# Finding the biaxial strain in the (0001) plane that gives Bi5AsTe3Se3 (P3m1) a desired density

At which biaxial strain in the (0001) plane does the density of Bi5AsTe3Se3 (P3m1) come to 8.101 g/cm³, within a tolerance of 0.010 g/cm³? To answer this, a series of PBE+D3(BJ) calculations was run in GPAW 26.7.0. Calculations are available only at 0, +1, +2 and +3 %, so the answer can be given only in terms of these settings.

At +2 %, the initial run produces 7.967 g/cm³. The value obtained so far is too low, and since stretching a crystal usually lowers its density, the next run was placed at +1 %, which gave 8.035 g/cm³. A straight line through the last two runs reaches the target at about 0.0 %. The nearest available setting is 0 %, which gives 8.106 g/cm³. This falls within the tolerance around the target of 8.101 g/cm³, so the search closes after three runs.